We look for the share of Cu replaced by Au at which In2Cu3Ag3 (Pmm2) has a formation energy of -0.014 eV/atom, within 0.009 eV/atom, using PBEsol calculations in VASP 6.6.1. Calculations are available only at the following settings: 0, 33.3, 66.7 and 100 %.

The search begins at 66.7 %, with a result of 0.029 eV/atom. The value is above the target, but the direction is not yet known, so we try 33.3 %. This gives 0.095 eV/atom.

From the last two runs, a linear estimate gives about 88 %. The closest available setting, 100 %, yields -0.015 eV/atom. The search is complete, since the result now meets the target of -0.014 eV/atom within the tolerance. It used three runs.